### Finding the thickness of a film with (110) faces at which GaAs (zinc blende) reaches a target ionisation energy

The aim is the thickness of a film with (110) faces at which GaAs (zinc blende) has an ionisation energy of 5.61 eV, to within 0.02 eV. Calculations use HSE06@PBE in GPAW. Before these calculations, all structures had been relaxed with PBE. Only the settings 4.1, 8.1, 12.2 and 16.3 Å are available for calculation, and no values in between can be run.

First, 12.2 Å: the run gives 5.27 eV.

Since the result is too low and a single run says nothing about direction, 4.1 Å is tried next. The result is 5.62 eV.

This is within the tolerance. The search is complete after two runs.